Calculations with MACE-MPA-0, performed in MACE, are used to determine the biaxial strain in the (001) plane at which the in-plane stress of Fe2Ni3Pt3 (P4mm) equals -2.016 GPa to within 0.400 GPa. Calculations are available only at the following settings: -1.5, -0.75, +0.75 and +1.5 %.

A first calculation is made at -1.5 % and returns -4.578 GPa. So far the value is too low. It is known that more stretching needs more tensile stress. The search therefore moves to -0.75 %, and the result is -2.213 GPa. The target of -2.016 GPa is thereby met within the tolerance, and the search stops here.